The aim here is to find the share of P replaced by C at which the heat capacity at 300 K of MoP (WC type) reaches 17.5 J/(K·mol of atoms), to within 0.2 J/(K·mol of atoms). This was done with calculations using r2SCAN in VASP. Only a fixed set of settings was available for the calculations, namely 0, 33.3, 66.7 and 100 %, so the answer has to be one of these.

At 33.3 %, the first calculation gives 20.9 J/(K·mol of atoms).
Since this is too high and a single run gives no direction, a second run followed at 100 %, giving 17.6 J/(K·mol of atoms).
The result is within the tolerance of the target, so the search finished after two runs.